Matching a target formation energy within crystals of four elements

The search looks among 12 crystals of four elements for one with a formation energy of -1.209 eV/atom, to within 0.080 eV/atom. Candidates are calculated one after the other with MACE-MPA-0 in MACE 0.3.16.

Earlier calculations provide the mean nearest-neighbour distance for all candidates, shown in the table.

```
candidate	mean nearest-neighbour distance (Å)
Zr2Pt2Si3Ge (Pm)	2.55
MgZn2TeS2 (Imm2)	2.45
InFe2Co4Sb (R-3m)	2.55
YScAl2N4 (Cm)	2.06
Ca2ZrHfO6 (P4/mmm)	2.23
KIn2PC (P4mm)	2.54
Ti3Ni3Si2B (P-62m)	2.37
HfRuSn2O6 (Fm-3m)	2.17
Zr2HfTi3N6 (Cm)	2.18
CsLiBi2O6 (R3)	2.21
Zr2NiPtSi2 (P2_1/m)	2.52
AlGa2InP4 (P-42m)	2.42
```

In earlier results for crystals of four elements, mean nearest-neighbour distance and formation energy have mostly risen together, a larger mean nearest-neighbour distance going with a higher formation energy. This helps decide which candidate to try. For the first candidate, HfRuSn2O6, the result is -1.829 eV/atom. Since the value is too low, the search turns to a larger mean nearest-neighbour distance, choosing CsLiBi2O6 (2.21 Å). It gives -1.157 eV/atom. This crystal is the one that was looked for, so the search ends after two runs.